The task is to pick out, from 12 crystals of space group I-42m, a crystal whose effective electron mass is 0.540 mₑ within 0.030 mₑ. Candidates are run one after another with PBEsol in GPAW. Earlier calculations already give the minimum direct gap of every candidate. Listed below.

```
candidate   minimum direct gap (eV)
TiAg4S4                       1.651
LaAl2BiO6                     2.599
GeSn3O8                       1.079
Mg2AlCuS4                     2.043
AlCd2CuTe4                    0.823
Hf3SnO8                       3.835
Zn2AlCuS4                     1.685
Na2SrGeS4                     2.428
Rb2ScInSe4                    2.253
AlCd2AgTe4                    0.873
Zn4Te3Se                      1.165
SrTiAl2O6                     1.676
```

Within crystals of space group I-42m, earlier results suggest that a larger minimum direct gap mostly means a larger effective electron mass. Candidates picked with that in mind.

The first crystal calculated is AlCd2CuTe4, giving 0.078 mₑ. Going to a larger minimum direct gap because the value is too low: Zn2AlCuS4, minimum direct gap 1.685 eV, result 0.185 mₑ. Since the last result is too low, tried Na2SrGeS4 (a larger minimum direct gap, 2.428 eV) and got 0.517 mₑ. This is the crystal sought (target 0.540 mₑ). Search stopped after three runs.